**Which strain along [001] under uniaxial stress gives Sr2NiWO6 (I4/m) the wanted volume per atom**

To find the strain along [001] under uniaxial stress at which the volume per atom of Sr2NiWO6 (I4/m) is 12.741 Å³, within 0.006 Å³, I ran a series of calculations with CHGNet 0.3.0 in the chgnet package. The settings open to us are -2, -1, 0, +1 and +2 %, and no other values can be run.

At -1 %, the first calculation came out at 12.768 Å³. Since the value was too high and stretching a crystal usually gives it more volume, the sensible next step was -2 %. It gave 12.739 Å³. Since this lies within the tolerance, the search was complete after two runs.